# Determination of the pressure at which ScInN2 (P4/mmm) attains a specified minimum optical phonon frequency

The question considered is which pressure brings the minimum optical phonon frequency of ScInN2 (P4/mmm) to 152.90 cm⁻¹, with a tolerance of 0.40 cm⁻¹. It is answered by PBEsol calculations in VASP 6.6.1. Calculations are available only at the following settings: 0, 3, 6 and 12 GPa.

A first calculation at 0 GPa gives 149.67 cm⁻¹. A value that is too low at the outermost setting leaves only one direction open. This was the outcome of the first run, and the search continued with 3 GPa, which gave 152.90 cm⁻¹. This is within the tolerance, and the search ends here.